Searching crystals of space group P-4m2 for a target minimum direct gap

We look among 12 crystals of space group P-4m2 for a minimum direct gap of 1.654 eV within 0.100 eV, calculating one candidate after another with HSE06 in PySCF. Each structure was first relaxed with r2SCAN. Known mean atomic mass of each candidate:

| candidate | mean atomic mass (u) |
|---|---|
| GaInP2 | 61.62 |
| In2AsP | 83.88 |
| GaInSb2 | 107.02 |
| GaIn3N4 | 58.78 |
| Cd2TeSe | 107.85 |
| Pb2SeS | 131.36 |
| Ga2AsP | 61.34 |
| GaAl3N4 | 25.84 |
| Al2AsP | 39.96 |
| B2AsN | 27.64 |
| HfSnO4 | 60.20 |
| YGaN2 | 46.66 |

Earlier results for crystals of space group P-4m2 show that those with a higher mean atomic mass mostly have a smaller minimum direct gap. This guides the choice.

The first candidate is Cd2TeSe, with a minimum direct gap of 1.044 eV.

Below the target, so a lower mean atomic mass is needed: GaInSb2, at 107.02 u, gives 0.151 eV.

The rule of thumb fails for GaInSb2: its result is further from the target. Mean atomic mass does not settle it, so the search continues. We fell short, so next comes GaInP2, whose mean atomic mass of 61.62 u is lower. Its result is 1.644 eV.

This crystal is therefore the answer, found after three runs.